The question addressed here is at which biaxial strain in the (001) plane the band gap of CaF2 (fluorite) reaches 7.15 eV, within 0.01 eV. It is answered by PBE calculations in CP2K. Within the present scheme, calculations are possible exclusively at -1.5, -1, -0.5 and 0 %.

A first calculation at −1 % gives 7.13 eV.
As the result is too low and its dependence on the setting is not yet known, a second run follows at 0 %, which yields 7.07 eV.
A linear estimate from the last two runs gives about −1.33 %. Since −1.5 % is the nearest available setting, it is used next, yielding 7.15 eV.
The target, 7.15 eV, is thus reached within the tolerance after three runs.